Which of 11 crystals that contain silver has a density of states near the Fermi level of 0.81 states/eV per atom, within 0.02 states/eV per atom? The density of states near the Fermi level is calculated with optB88-vdW in CP2K, one candidate at a time. Before these calculations, the structures were relaxed with a different method, r2SCAN. The table below lists the candidates with their mean atomic mass, which is already known.

```
candidate,structure,mean atomic mass (u)
LiAgAuSn,F-43m,107.6
CuAgPt2,P4/mmm,140.4
Ag2HN,R3m,57.7
In2Ag,P4/mmm,112.5
InAg,C2/m,111.3
AgAuPd4Sn4,Pm,120.5
Al3Ag,Pmmm,47.2
InAg7AuSn,Pm,118.6
ZnCuAgPt,Pmm2,108.0
AgPtBi2,P-3m1,180.2
Y4InAgHg2,R-3m,122.4
```

Among crystals that contain silver, a higher mean atomic mass mostly goes with a higher density of states near the Fermi level, according to earlier results. This helps us choose the next candidate. The first candidate is AgAuPd4Sn4, and its density of states near the Fermi level comes out as 0.34 states/eV per atom. This is too low, so we turn to a crystal with a higher mean atomic mass: CuAgPt2, with 140.4 u. It gives 0.80 states/eV per atom. This is within the tolerance: CuAgPt2 gives 0.80 states/eV per atom, and we stop after two runs.